The bulk modulus is to be 65 GPa, within 1 GPa, for one of 12 crystals that contain selenium. Candidates are calculated singly with HISS, using the unnamed code. Earlier calculations give the volume per atom of each candidate, listed below.

```
candidate	structure	volume per atom (Å³)
MgCuAgSiSe4	I-4	23.503
Zn2SeO	P-4m2	16.327
Cd2SeO	P-4m2	21.061
LiGaSe2	I-42d	23.042
LiGa2AgSe4	I-4	23.899
Ga2CuAgTe2SeS	P1	25.079
Al2Cu2SeS3	C2	19.278
Mg2AlAgSe4	I-42m	25.367
MgCu2SiSe4	I-42m	22.035
MgAg2SiSe4	I-42m	25.131
GaInAg2TeSe3	P1	27.657
Li2Al2SeS3	C2	20.365
```

In earlier results for crystals that contain selenium, the volume per atom and bulk modulus mostly move in opposite directions, a larger volume per atom going with a lower bulk modulus. This shapes the choice. We begin with Mg2AlAgSe4, which gives 54 GPa. The result is too low, so a crystal with a smaller volume per atom comes next: MgCuAgSiSe4, with a volume per atom of 23.503 Å³. It gives 59 GPa. A linear estimate from the last two results gives a volume per atom of roughly 21.266 Å³. The closest remaining candidate is Cd2SeO, at 21.061 Å³, which gives 76 GPa. Linearly, the target corresponds to a volume per atom of about 22.641 Å³. Among the remaining crystals, LiGaSe2, with 23.042 Å³, is nearest. It gives 42 GPa. The linear estimate for the volume per atom is about 21.702 Å³. The nearest candidate left is MgCu2SiSe4 (22.035 Å³), giving 65 GPa. That is close enough to the target, so this crystal is the answer.